## Selection among crystals of space group I4/mmm by formation energy

Which of the 10 crystals of space group I4/mmm has a formation energy of -2.3772 eV/atom, to within 0.0900 eV/atom? Calculations with PBEsol in VASP answer this, taking one candidate at a time.

The table lists the mean nearest-neighbour distance of each candidate as obtained in earlier calculations.

| candidate | mean nearest-neighbour distance (Å) |
|---|---|
| Pt3Mo | 2.7325 |
| Rb2AgPdF6 | 2.2737 |
| AlFeCoNi | 2.4406 |
| LaPd2P2 | 2.5233 |
| Hf2Ru3N5 | 2.1043 |
| Ta2CuRu | 2.7456 |
| Fe3Ni | 2.4326 |
| SrFe2P2 | 2.3739 |
| Lu2MgO4 | 1.9965 |
| Al3Fe4 | 2.4579 |

Earlier results for crystals of space group I4/mmm show that those with a larger mean nearest-neighbour distance mostly have a higher formation energy. This guides the choice of the next candidate.

1. Starting with Al3Fe4, the calculated formation energy is -0.2272 eV/atom.
2. Too high. Next: Lu2MgO4, with a smaller mean nearest-neighbour distance (1.9965 Å). Result: -3.1014 eV/atom.
3. A linear estimate gives about 2.1128 Å for the mean nearest-neighbour distance required. Among the candidates not yet calculated, Hf2Ru3N5 is closest at 2.1043 Å. Its result is -0.4934 eV/atom.

Outcome after three runs: no match. Expected range of mean nearest-neighbour distance, from the results and the search rule: 1.9965 Å to 2.1043 Å. Untried candidates in this range: none. Closest result: Lu2MgO4, at -3.1014 eV/atom.